Target: a band gap of 2.47 eV for ZnTe (zinc blende), within 0.04 eV. Variable: thickness of a film with (110) faces. Method: HSE06@PBE in GPAW. The geometries come from an earlier relaxation with r2SCAN. Runs can be made only at 4.3, 8.6, 12.8 and 17.1 Å. Settings in between cannot be run.

First run: 17.1 Å, giving 2.36 eV. The first run used a setting at one end of the range. Its result was too low. Only settings on one side remain. The next run uses 8.6 Å and gives 2.64 eV. The target falls between the runs at 8.6 Å and 17.1 Å. Next: 12.8 Å, with 2.46 eV. This lies within the tolerance. The search ends.